# Density of Ta2O5 (Pmmn) as a function of pressure

At which pressure does the density of Ta2O5 (Pmmn) reach 7.597 g/cm³, within 0.020 g/cm³? This is determined by calculations with SevenNet-0 in SevenNet. No settings other than 0, 3, 6 and 12 GPa were considered in the calculations.

First, a run at 12 GPa is performed, giving 7.793 g/cm³. The next run used 6 GPa, which gave 7.611 g/cm³. This setting was chosen on the side indicated by physics, since pressure raises the density and the preceding value was too high. The target 7.597 g/cm³ is thereby reached within the tolerance, and no further runs were made.